Finding the biaxial strain in the (100) plane that gives SiO2 (rutile) a chosen in-plane stress

This section looks for the biaxial strain in the (100) plane that gives SiO2 (rutile) an in-plane stress of 5.84 GPa, allowing a tolerance of 1.00 GPa. The calculations were carried out with PBEsol in VASP. The calculations were limited to the settings -2, -1, +1 and +2 %. Any answer therefore refers to one of these values rather than to a point in between.

Starting at -2 % gives a value of -11.67 GPa.

It is known that more stretching needs more tensile stress. As the result up to this point was too low, this pointed towards -1 %, which gave -5.61 GPa.

A straight line through the last two runs reaches the target at about +0.9 %. The nearest available setting is +1 %, which gives 5.78 GPa.

Since this is within the tolerance, the search stopped at this point, having taken three runs.